Which of 10 crystals of four elements has a density of 6.2 g/cm³, within 0.2 g/cm³? Candidates are calculated one after another with PBEsol, run in VASP 6.6.1. The candidates, with their known mean atomic mass:

```
candidate     structure  mean atomic mass (u)
Be2GaCuS4         I-42m                  34.9
Mg3TeSeS           P3m1                  51.9
HfCoNiSi2          Cmme                  70.5
Ag2SnBr4Cl2      I4/mmm                  80.6
AlNiRuMo           P4mm                  70.7
ZnCd2HgS4         P-4m2                  77.4
Al2Cu2Au3Pd2       P3m1                 109.4
Al3In4As4P3         R3m                  66.6
GaAuSn2O6            R3                  60.0
Li2H2SeO5          P2_1                  17.5
```

Earlier results for crystals of four elements show that those with a higher mean atomic mass mostly have a higher density. This was used to guide the choice. A first calculation, for Li2H2SeO5, gives 2.6 g/cm³. The result is too low, so a crystal with a higher mean atomic mass is taken next: Mg3TeSeS, with 51.9 u. It gives 3.2 g/cm³. Below target, so the next candidate has a higher mean atomic mass: Ag2SnBr4Cl2 at 80.6 u, giving 5.2 g/cm³. Too low. Next comes Al2Cu2Au3Pd2, whose mean atomic mass is higher (109.4 u). Result: 12.4 g/cm³. No crystal was found after four runs. A mean atomic mass between 80.6 u and 109.4 u is indicated by the results and by the rule that guided the search. No untried candidate lies in this interval. The nearest value obtained was 5.2 g/cm³, for Ag2SnBr4Cl2.